Locating a wanted linear thermal expansion coefficient at 300 K among crystals of the Cu3Au type that contain tin

This section searches 8 crystals of the Cu3Au type that contain tin for one whose linear thermal expansion coefficient at 300 K is 19 ×10⁻⁶/K, within 1 ×10⁻⁶/K. Each candidate is calculated in turn with PBEsol in VASP 6.6.1. The following table lists the formation energy of each candidate, taken from earlier calculations.

| candidate | formation energy (eV/atom) |
|---|---|
| SnPb3 | -0.0028 |
| Ag3Sn | -0.0268 |
| Pt3Sn | -0.4032 |
| Ni3Sn | -0.2355 |
| LaSn3 | -0.6538 |
| Pd3Sn | -0.5428 |
| YSn3 | -0.5222 |
| Cu3Sn | 0.0169 |

For crystals of the Cu3Au type that contain tin, earlier results indicate that the formation energy and the linear thermal expansion coefficient at 300 K tend to rise together: a higher formation energy mostly means a larger linear thermal expansion coefficient at 300 K. The choice of candidates follows this.

For the first candidate, Pt3Sn, the calculated linear thermal expansion coefficient at 300 K is 12 ×10⁻⁶/K. With the value too low, a candidate with a higher formation energy follows. Cu3Sn, whose formation energy is 0.0169 eV/atom, gives 19 ×10⁻⁶/K. The crystal therefore meets the condition, and no further candidates need to be checked.